### Selection of a crystal with a required density from crystals of space group Cmcm that contain oxygen

Which of 15 crystals of space group Cmcm that contain oxygen has a density of 6.2 g/cm³, to within 0.2 g/cm³? Candidates are calculated one after another with PET-OMat-S in UPET 0.3.1.

The mean atomic mass of each candidate is already known and is listed below.

```
candidate   mean atomic mass (u)
VCrO4                       27.8
La3NbO7                     56.5
VFeO4                       28.5
Al2SiO5                     20.3
WPb3BrClO5                  91.0
ZrAl2O5                     28.1
PbBiClO2                    96.7
TiFe2O5                     29.9
LiH2ClO                     12.1
SrPdS2O                     54.8
Al2O3                       20.4
NiMoO4                      36.4
LiH2BrO                     21.0
LiH2IO                      30.4
CaNi2O4                     31.6
```

For crystals of space group Cmcm that contain oxygen, previous results show a tendency for the density to be higher where the mean atomic mass is higher. This is used to guide the search.

The initial calculation, for Al2SiO5, returns 3.5 g/cm³. This lies below the target. With its higher mean atomic mass of 56.5 u, La3NbO7 is calculated next and gives 6.1 g/cm³. With this result inside the tolerance, the crystal sought has been found after two runs.